Finding the pressure that gives SrTiN2 (P4/nmm) the desired change in volume per atom

Calculations with PBEsol in VASP 6.6.1 were used to determine at which pressure the change in volume per atom of SrTiN2 (P4/nmm) comes to -9.167 %, within 0.400 %. Runs are available at 5, 10, 15 and 20 GPa and at no other settings, which means the setting in question can only be one of these.

Starting at 20 GPa, the calculation gives -11.289 %. The first run sat at one end of the available settings, and its value came out too low. That left settings on one side only, so the search moved to 15 GPa, which gave -9.030 %. This satisfies the tolerance, and the search is complete. By interpolation between the runs, exactly -9.167 % would fall at about 15.30 GPa.